### Finding a given density among crystals with the rutile structure

Goal: a density of 6.78 g/cm³, within 0.10 g/cm³, among 8 crystals with the rutile structure. Method AM05, program VASP, one crystal per run. Listed below: candidates and mean atomic mass (known beforehand).

```
candidate,mean atomic mass (u)
RuO2,44.4
NbO2,41.6
SnO2,50.2
TiSe2,68.6
WO2,71.9
SiO2,20.0
VO2,27.6
GeO2,34.9
```

Earlier results for crystals with the rutile structure show that a higher mean atomic mass mostly goes with a higher density. This guides the choice of candidates here.

GeO2 first. Result 6.02 g/cm³.

To bring the result up, NbO2 is calculated next, with a higher mean atomic mass of 41.6 u. It gives 5.79 g/cm³.

Away from the target with NbO2, contrary to what mean atomic mass suggested. Continuing the search. To bring the result up, SnO2 is calculated next, with a higher mean atomic mass of 50.2 u. It gives 6.81 g/cm³.

Accepted as the crystal looked for. Total: three runs.